Goal: find the biaxial strain in the (0001) plane at which Ta3NbV2N6 (P321) has a density of 10.92 g/cm³ (±0.03 g/cm³). All runs used PBEsol in VASP 6.6.1. Runs are only available at -1.6, -0.8, 0, +0.8 and +1.6 %.

First run at +1.6 %, result 10.52 g/cm³. Stretching a crystal usually lowers its density. With the current value too low, that points to 0 %, and the run there gives 10.78 g/cm³. A linear estimate from the last two runs points to about -0.86 %, so I ran the nearest setting, -0.8 %: 10.91 g/cm³. This is within the tolerance, and the search is done.